A crystal is sought among 11 crystals of the Cu3Au type whose lattice parameter a lies within 0.04 Å of 3.90 Å. The candidates are calculated in turn with SevenNet-0, run in SevenNet 0.13.0. The mean atomic mass of each candidate is known beforehand. The values are:

| candidate | mean atomic mass (u) |
|---|---|
| CoRh3 | 91.9 |
| TaCd3 | 129.5 |
| YIn3 | 108.3 |
| LuPd3 | 123.6 |
| TiPd3 | 91.8 |
| TiZn3 | 61.0 |
| TaAl3 | 65.5 |
| ScIn3 | 97.4 |
| LaIn3 | 120.8 |
| Ni3Rh | 69.7 |
| Ni3Sb | 74.5 |

For crystals of the Cu3Au type, earlier results indicate that a higher mean atomic mass mostly goes with a larger lattice parameter a. The search uses this relation.

1. The calculation for Ni3Sb, the first candidate, gives a lattice parameter a of 3.72 Å.
2. The value is too low. Moving to a higher mean atomic mass, we calculate TiPd3, whose mean atomic mass is 91.8 u, and obtain 3.93 Å.

This matches the target of 3.90 Å within the tolerance. The crystal sought has been found.